The aim is to find the share of Ta replaced by Hf at which the distance to the site's neighbours of Ta3Sn (Pm-3n) reaches 3.089 Å, to within 0.006 Å. This is answered with PET-MAD-S 1.6 calculations in UPET 0.3.1. The available runs are restricted to 0, 4.17, 8.33 and 16.67 %.

The search begins at 8.33 %, where the value is 3.105 Å.

That is too high, but which way to go is not yet known from one run. A trial at 0 % gives 3.070 Å.

Fitting a straight line to the last two results puts the target at roughly 4.5 %. The closest setting that can be used is 4.17 %, and it gives 3.101 Å.

None of the available settings gives a result within tolerance. The nearest is 4.17 %, at 3.101 Å. The target, 3.089 Å, lies between the results for the neighbouring settings 0 % and 4.17 %, and a straight line between these reaches it at about 2.6 %.